We look among 11 crystals that contain barium for one with a formation energy of -3.138 eV/atom, within 0.100 eV/atom. Each candidate is calculated separately with PBEsol in Quantum ESPRESSO. From earlier calculations we have the following values of volume per atom for the candidates.

```
candidate   structure  volume per atom (Å³)
Ba3SrTe4        Pm-3m                40.623
Ba2NiMoS6       Fm-3m                20.558
Ba2TaBiO6        C2/m                15.539
Ba2LaTaO6        C2/m                15.844
BaSrTiNbO6       P4mm                12.764
Ba2PI            R-3m                38.876
Ba2SrTi3O9       Amm2                12.441
Ba2Sr2P2O      I4/mmm                27.585
BaHfIr6Si4     P6/mmm                16.239
Ba2MgO3         P-3m1                16.782
BaSrGa10       P6/mmm                20.924
```

Among crystals that contain barium, a larger volume per atom has so far mostly gone with a higher formation energy. This guides the choice of the next candidate. For Ba2SrTi3O9, the first crystal we calculate, the formation energy is -3.241 eV/atom. The result is below target, so Ba2TaBiO6, with a larger volume per atom of 15.539 Å³, is next. It gives -2.613 eV/atom. Fitting a straight line to the last two results points to a volume per atom of about 12.949 Å³. The nearest candidate left is BaSrTiNbO6 with 12.764 Å³, and we find -3.122 eV/atom. We have found the crystal we were looking for, after three runs.